How the biaxial strain in the (001) plane sets the mean nearest-neighbour distance of WSiGe (I4mm)

The question is simple: for which biaxial strain in the (001) plane does the mean nearest-neighbour distance of WSiGe (I4mm) come to 2.639 Å, within a margin of 0.001 Å? Calculations with PBE in Quantum ESPRESSO supply the answer. Only certain settings are open to the calculations here, namely 0, +0.5, +1 and +1.5 %.

The first run, at 0 %, gives 2.648 Å. The search began at an extreme setting, and the result came out too high. That leaves settings on one side only. Trying +1 % next gives 2.645 Å. The direction was right but the step too short, so the next run goes further, to +1.5 %, and yields 2.639 Å. That settles it: +1.5 % gives 2.639 Å, close enough to 2.639 Å, after three runs.